Which of 12 films that contain silicon has a minimum direct gap of 3.6 eV, within 0.1 eV? Minimum direct gap is calculated one candidate at a time with PBE in GPAW. Earlier calculations give the mean nearest-neighbour distance of each candidate:

```
candidate	crystal structure	film	mean nearest-neighbour distance (Å)
SiSe2(110)	I-42d	10.0 Å	2.2492
Li2CdSiGe2(11-20)	R3m	4.3 Å	2.5430
K2SiF6(110)	Fm-3m	5.8 Å	1.9512
Si2SO3(0001)	–	7 Å, S at the surface	1.6873
Mg6SiGeSn(100)	Imm2	9.2 Å	2.7416
ZrSiC2(11-20)	R3m	9.9 Å	1.9449
Si2GeC(100)	Pmn2_1	8.6 Å	2.0069
Ba6SiGeI4(010)	Fdd2	10.7 Å	3.3232
Si3Ge4C(11-20)	P3m1	7.6 Å	2.2249
Ti2SiTe6(010)	C2/m	3.6 Å	2.5900
SiGeO4(001)	P2/c	4.7 Å	1.6604
SiS2(110)	I-42d	9.5 Å	2.0988
```

In earlier results for films that contain silicon, the minimum direct gap is mostly smaller when the mean nearest-neighbour distance is larger. This is used to pick candidates. Beginning with Si2GeC(100), the result is 0.8 eV. The value lies below the target, and a candidate with a smaller mean nearest-neighbour distance is taken: SiGeO4(001) (1.6604 Å), which gives 3.6 eV. This crystal lies within tolerance of the target, and the search is complete.